Target density of states near the Fermi level in crystals that contain osmium

Which of 15 crystals that contain osmium has a density of states near the Fermi level within 0.030 states/eV per atom of 0.421 states/eV per atom? Candidates are calculated one by one with PBEsol in VASP 6.6.1. The mean nearest-neighbour distance of each candidate is known from earlier calculations and is listed below.

```json
[
  {"candidate": "LuYZnOs", "structure": "F-43m", "mean nearest-neighbour distance (Å)": 2.93},
  {"candidate": "NbAg2OsO6", "structure": "R-3", "mean nearest-neighbour distance (Å)": 2.03},
  {"candidate": "LiOsO3", "structure": "R-3c", "mean nearest-neighbour distance (Å)": 1.91},
  {"candidate": "GaOs3", "structure": "Fm-3m", "mean nearest-neighbour distance (Å)": 2.64},
  {"candidate": "Os6GeAs", "structure": "R-3m", "mean nearest-neighbour distance (Å)": 2.52},
  {"candidate": "OsMo3", "structure": "Pm-3n", "mean nearest-neighbour distance (Å)": 2.55},
  {"candidate": "ZnOsAs2", "structure": "R3m", "mean nearest-neighbour distance (Å)": 2.37},
  {"candidate": "OsTcO6", "structure": "P4/mmm", "mean nearest-neighbour distance (Å)": 1.86},
  {"candidate": "RuOsB4", "structure": "Pmm2", "mean nearest-neighbour distance (Å)": 1.93},
  {"candidate": "MnCoOsSi", "structure": "F-43m", "mean nearest-neighbour distance (Å)": 2.49},
  {"candidate": "Os2N3F3", "structure": "C2", "mean nearest-neighbour distance (Å)": 1.88},
  {"candidate": "IrOsGe", "structure": "P4/nmm", "mean nearest-neighbour distance (Å)": 2.51},
  {"candidate": "TiOsSb", "structure": "P31m", "mean nearest-neighbour distance (Å)": 2.55},
  {"candidate": "Os3Ge", "structure": "P6_3/mmc", "mean nearest-neighbour distance (Å)": 2.64},
  {"candidate": "Ni2OsSi", "structure": "Heusler", "mean nearest-neighbour distance (Å)": 2.48}
]
```

The choice is guided by earlier results for crystals that contain osmium: a higher density of states near the Fermi level is mostly found where the mean nearest-neighbour distance is larger. For the first candidate, Os6GeAs, the density of states near the Fermi level comes out as 0.881 states/eV per atom. To bring the value down, NbAg2OsO6 is calculated next, with a smaller mean nearest-neighbour distance of 2.03 Å. It yields 0.411 states/eV per atom. This is within the tolerance. The search ends after two runs with this crystal.